Pressure required for a target effective hole mass in Sc3BN4 (Pm)

The question is which pressure brings the effective hole mass of Sc3BN4 (Pm) to 0.973 mₑ, within 0.006 mₑ. Calculations with optB86b-vdW in VASP answer it. Before these calculations, all structures had been relaxed with PBEsol. The available settings are limited to 0, 3, 6 and 9 GPa.

The search begins at 0 GPa, with a result of 0.944 mₑ. The first run used the setting at one end of the range, and its value came out too low. That leaves only the settings on one side, so 3 GPa is tried next. It gives 0.975 mₑ.

The target is 0.973 mₑ, and this result is within tolerance. The search ends after two runs. Interpolating between the runs gives about 2.81 GPa for exactly 0.973 mₑ.